Which of the crystals of four elements reaches the wanted shear modulus?

Among 12 crystals of four elements, we look for a shear modulus of 106.8 GPa, within 4.0 GPa. One candidate at a time, PET-OMAD-S calculations in UPET 0.3.1 give the shear modulus.

We start from the volume per atom of each candidate, which earlier calculations provide. These values appear in the table below.

```
candidate    structure  volume per atom (Å³)
Ta2NbAl2W3          C2                 16.07
Hf2Sn2TeS7          Cm                 23.75
GeSn2Pb4C         P3m1                 31.38
ZrHfTi2N2         Amm2                 13.68
MgZnGe2As4         I-4                 23.54
Zn2BeSeS2         P3m1                 18.53
Na4MgZn3As4      I-42m                 20.63
Cs3RbPd2C4          Cm                 27.62
ZnHgTeSe           R3m                 28.33
NaTl2RhF6        Fm-3m                 15.26
Hf4Ta5NbSi6         P3                 16.63
YSc2In3N6         I4mm                 12.43
```

Earlier results for crystals of four elements suggest a rule of thumb. If the volume per atom is larger, the shear modulus is mostly lower, and this steers the search. We start with Zn2BeSeS2, which gives 35.8 GPa. Too low, so we pick YSc2In3N6, with a smaller volume per atom of 12.43 Å³, and get 108.1 GPa. This crystal matches the target of 106.8 GPa, and the search ends.